## Search among crystals of space group Cmc2_1 for a target minimum direct gap

This entry searches 10 crystals of space group Cmc2_1 for a minimum direct gap of 1.9 eV within 0.2 eV. Each candidate is calculated in turn with LDA in SIESTA. All crystal structures are those relaxed with PBE before the present runs. Known values of mean atomic mass for all candidates:

\begin{tabular}{lr}
\hline
candidate & mean atomic mass (u) \\
\hline
GaIn2P3 & 65.38 \\
Al3PN2 & 23.32 \\
ZnGeO2 & 42.50 \\
AlIn2N3 & 49.77 \\
SrMgF4 & 31.32 \\
Si2N2O & 20.04 \\
MgGeO2 & 32.23 \\
GaIn2N3 & 56.90 \\
TaAlO4 & 45.32 \\
GePbO2 & 77.96 \\
\hline
\end{tabular}

Within crystals of space group Cmc2_1, earlier data link a higher mean atomic mass with a smaller minimum direct gap in most cases. This guides the choice, and the rule is not applied beyond crystals of space group Cmc2_1. Starting with Al3PN2, the calculated minimum direct gap is 2.5 eV. The result exceeds the target. Next is SrMgF4, whose mean atomic mass is higher at 31.32 u, and it gives 6.4 eV. The result for SrMgF4 moved away from the target, against the rule of thumb, so the mean atomic mass is not all that counts. The search continues. The next candidate, GePbO2, has a higher mean atomic mass of 77.96 u and gives 1.8 eV. This crystal is the one sought, and the search ends after three runs.